At which biaxial strain in the (11-20) plane does the mean nearest-neighbour distance of B2PN (P3m1) reach 1.706 Å, within 0.001 Å? This is answered here by calculations with PBE in VASP. The runs were limited to -1, 0, +1 and +2 %, and any answer has to be chosen from among these settings.

At 0 %, the starting point, the result is 1.700 Å. Because stretching a crystal usually moves its atoms apart, a result that is too low tells us which side to search on. The next run uses +2 % and gives 1.711 Å. A straight line through the last two runs reaches the target at about +1.1 %. The nearest available setting is +1 %, which gives 1.706 Å. That result is close enough to the target of 1.706 Å, and no further runs are needed.